At which pressure does NaBr (rock salt) have a longitudinal speed of sound of 4.024 km/s, within 0.050 km/s? Calculations with PET-OMAD-S in UPET provide the answer. Runs exist for 0, 2, 4 and 6 GPa and for no other settings, so the question has to be answered on this grid.

Our first run is at 0 GPa. It gives 3.369 km/s.

Since the first run, made at the end of the range, gave a value that was too low, every setting that could raise it lies on the same side. We take 4 GPa next and find 4.016 km/s.

With this value inside the tolerance, the search is complete after two runs.